This section determines the pressure at which the mean nearest-neighbour distance of In3SbAsN (P3m1) reaches 2.432 Å, within 0.001 Å. The question is answered by calculations with PBEsol in the unnamed code. Results can be obtained at 0, 0.5, 1 and 1.5 GPa, and at no other settings.

An initial calculation at 0 GPa yields 2.446 Å. The result so far is too high. The relation that pressure usually brings the atoms closer together determines the side on which the search continues, and the calculation at 0.5 GPa yields 2.441 Å. A straight line through the last two runs reaches the target at about 1.40 GPa. The nearest available setting is 1.5 GPa, which gives 2.432 Å. With this result the target of 2.432 Å is met within the tolerance, and the search is complete.

For reference, the runs are tabulated below in the order of their execution.

```
pressure (GPa),mean nearest-neighbour distance (Å)
0,2.446
0.5,2.441
1.5,2.432
```